For GeSnSe2S2 (single layer), we ask which share of Se replaced by Te gives a formation energy of -0.2404 eV/atom, with a tolerance of 0.0100 eV/atom, and answer it with PET-MAD-S 1.6 runs in UPET. Runs can be performed at 0, 25, 50, 75 and 100 %, but not at any intermediate setting.

We start at 25 %, which gives -0.2630 eV/atom. That is below the target. A second run, at 50 %, gives -0.2150 eV/atom and shows the direction. The target of -0.2404 eV/atom lies between the results for 25 % and 50 %, which are neighbouring settings, but neither is within the tolerance. The closest is 25 %, with -0.2630 eV/atom. A straight line between the two results reaches the target at about 37 %.